Adjusting the biaxial strain in the (100) plane to give LaYV2O8 (I-4) a chosen minimum direct gap

For LaYV2O8 (I-4), the task is to find the biaxial strain in the (100) plane at which the minimum direct gap comes to 2.913 eV, give or take 0.005 eV. The runs were done with optB88-vdW in CP2K. For the crystal structures, a relaxation with another method, r2SCAN, was done first. Since the calculations can only be done at -3, -2, -1 and 0 %, the question really comes down to which of these settings gets closest.

A first run at 0 % gives 2.942 eV. Starting at an extreme setting has a useful consequence here: the value was too high, so every remaining candidate lies on the same side. The next run used −2 % and returned 2.881 eV. A linear estimate from the last two runs suggests −1.0 %. I ran the nearest available setting, −1 %, and got 2.914 eV. This is close enough to the target of 2.913 eV, and the search ends after three runs.

So you can follow the steps, I have put all the runs in a table in the order they were made.

| strain (%) | minimum direct gap (eV) |
|---|---|
| 0 | 2.942 |
| −2 | 2.881 |
| −1 | 2.914 |